The search looks among 12 crystals that contain hafnium for one with a formation energy of -3.3460 eV/atom, to within 0.1000 eV/atom. Candidates are calculated one after the other with PBEsol in VASP 6.6.1.

Below, each candidate is listed with its mean atomic mass, which is known beforehand.

```
candidate,structure,mean atomic mass (u)
SrCaZrHfO6,F-43m,49.34
ZrHf2SiO8,P-42m,50.36
Zr2Hf2NbN5,R-3m,70.24
Zr3HfC4,Pm-3m,62.53
ZrHf2Pb3O9,P4mm,80.92
HfTi3ZnAu,Cm,97.41
LiHfAlPd,F-43m,79.71
HfB,rock salt,94.65
HfSn3S8,P-4m2,65.92
ScZrHf3AlN2,P3m1,90.83
HfWO4,P4/nmm,71.05
HfTa2W2MoC6,Pm,89.67
```

Among crystals that contain hafnium, a higher mean atomic mass has mostly gone with a higher formation energy in earlier results, and the search uses this as a guide.

1. Starting with ScZrHf3AlN2, the formation energy comes out at -1.0935 eV/atom.
2. Too high, so Zr3HfC4 is tried next, with a lower mean atomic mass of 62.53 u. Its result is -0.9559 eV/atom.
3. With Zr3HfC4, the value moved the wrong way despite the rule of thumb, showing that the mean atomic mass alone does not decide the outcome. The search continues from here. To bring the value down, a crystal with a lower mean atomic mass is chosen: SrCaZrHfO6, at 49.34 u. It gives -3.3528 eV/atom.

Since the value is within the tolerance, this crystal is the answer, and no further crystals need to be checked.